Our task is to locate the biaxial strain in the (11-20) plane that brings the volume per atom of SiGe4Sn (P3m1) to 25.33 Å³, within 0.04 Å³, by means of PBE calculations in CP2K 2026.2. The search is restricted to the settings at which runs can be performed, namely -2.25, -1.5, -0.75 and 0 %.

Starting at -2.25 %, we obtain 24.53 Å³. As the value found so far is too low and stretching a crystal usually gives it more volume, the search continues with -0.75 %. The result at this setting is 25.07 Å³. Drawing a straight line through the two most recent points, we expect the target at roughly -0.03 %. The closest setting we can use is 0 %. It gives 25.33 Å³. This lies within the tolerance of the target, and the search ends here after three runs.